This search uses SevenNet-0 in SevenNet to find out at which strain along [001] under uniaxial stress the density of SnO2 (rutile) comes to 6.646 g/cm³, within 0.005 g/cm³. Runs can be done only at -3, -1.5, 0, +1.5 and +3 %, and at no other settings.

The search opens with a run at 0 %. The result is 6.622 g/cm³. -3 % comes next, because the value is too low and stretching a crystal usually lowers its density. This run gives 6.671 g/cm³. A straight line through the last two runs reaches the target at about -1.5 %. The nearest available setting is -1.5 %, which gives 6.647 g/cm³. This is close enough to 6.646 g/cm³, and the search ends.